Finding the biaxial strain in the (110) plane that gives CoSi2 (fluorite) a chosen volume per atom

What biaxial strain in the (110) plane brings the volume per atom of CoSi2 (fluorite) to 12.358 Å³? We accept anything within 0.020 Å³ and find it with PET-MAD-S 1.6 calculations in UPET. The settings we can run are -1.6, -0.8, 0, +0.8 and +1.6 %, and those are the only ones available to us.

A first run at 0 % gives 12.471 Å³. The result is too high. It helps to recall that stretching a crystal usually gives it more volume. Following that, we try −0.8 %, which gives 12.350 Å³. So −0.8 % does it, with 12.350 Å³. We got there in two runs.